**Finding the biaxial strain in the (0001) plane that gives Y2C (R-3m) a chosen density**

The aim is to find the biaxial strain in the (0001) plane giving Y2C (R-3m) a density of 4.712 g/cm³, accurate to 0.020 g/cm³. Each run is a PBEsol calculation in the unnamed code. We can run calculations at 0, +1.5, +3 and +4.5 % and at no other settings.

At +1.5 %, the first value obtained is 4.601 g/cm³.

The value so far is too low. Since stretching a crystal usually lowers its density, the next run moves to 0 %, which gives 4.710 g/cm³. The result lies within the tolerance, which ends the search after two runs.